We look for the pressure that brings the Young's modulus of Si (diamond) to 156.01 GPa, allowing a deviation of 0.50 GPa. The runs are PBEsol calculations carried out in Quantum ESPRESSO. Calculations are available only at 0, 2, 4, 6 and 8 GPa, so the answer has to be chosen from among these settings.

The first run, at 0 GPa, gives 151.67 GPa.

We started at one end of the available settings, and the value there is too low. Only the settings on the opposite side can help, so the next run uses 4 GPa and yields 157.64 GPa.

Taking the last two runs as points on a straight line puts the target at roughly 2.9 GPa. Running at 2 GPa, as near to that as the settings allow, gives 155.04 GPa.

Since no further setting lies between 2 GPa and 4 GPa, and neither of their results is within the tolerance of the target, no setting satisfies the condition. The closest is 2 GPa, which gives 155.04 GPa. Linear interpolation between the two results suggests that 156.01 GPa would be met at about 2.7 GPa.